Crystals that contain indium: looking for a chosen maximum zone-centre phonon frequency without LO shift

We look for a crystal with a maximum zone-centre phonon frequency without LO shift of 1013 cm⁻¹, give or take 40 cm⁻¹, among 14 crystals that contain indium. The maximum zone-centre phonon frequency without LO shift is computed for one candidate after another, with PET-OMat-S in UPET. The table below lists the volume per atom for each candidate, taken from earlier calculations.

| candidate | structure | volume per atom (Å³) |
|---|---|---|
| Sc5In2N7 | R-3m | 11.9 |
| MnIn2FeO6 | P-6m2 | 12.2 |
| MgInB2C2 | Pmm2 | 12.0 |
| YAlInN3 | Imm2 | 12.2 |
| ScInGeSe4 | I-4m2 | 24.8 |
| In2BSb2As | I-4m2 | 27.6 |
| Ga2InB3N6 | P3m1 | 9.4 |
| Al2Ga3InN6 | P31m | 12.0 |
| TiZnIn2N4 | P-6m2 | 13.6 |
| InAlSb2 | P3m1 | 33.3 |
| AlGaInN3 | P6_3mc | 12.8 |
| Sc4AlInRu2 | Pmmm | 18.9 |
| GaIn4Sb2As3 | R3m | 31.1 |
| YAlIn2N4 | Pm | 15.2 |

Earlier results for crystals that contain indium show that those with a larger volume per atom mostly have a lower maximum zone-centre phonon frequency without LO shift, which helps choose where to look next.

The search begins with TiZnIn2N4. Its maximum zone-centre phonon frequency without LO shift is 545 cm⁻¹. That is too low, so a crystal with a smaller volume per atom is next: Ga2InB3N6, whose volume per atom is 9.4 Å³. It gives 1210 cm⁻¹. From a straight line through the last two results, the target lies at a volume per atom of about 10.6 Å³. The best match left is Sc5In2N7, with 11.9 Å³, and it gives 617 cm⁻¹. The search stops here without a match. Going by the results so far and the rule that guided the search, the crystal we are after should have a volume per atom between 9.4 Å³ and 11.9 Å³, but none of the candidates not yet tried falls in that range. The closest result came from Ga2InB3N6, at 1210 cm⁻¹. This took three runs in total.